Which strain along [010] under uniaxial stress brings the density of NiRuSi2 (P2_1) to 7.51 g/cm³, within 0.01 g/cm³? PBEsol calculations in VASP give the answer. The only available settings are -2, -1, 0, +1 and +2 %.

The first run, at 0 %, gives 7.49 g/cm³. Stretching a crystal usually lowers its density. With the current value too low, the next setting is -1 %, which yields 7.52 g/cm³. The target, 7.51 g/cm³, is reached within tolerance, so the search ends here after two runs.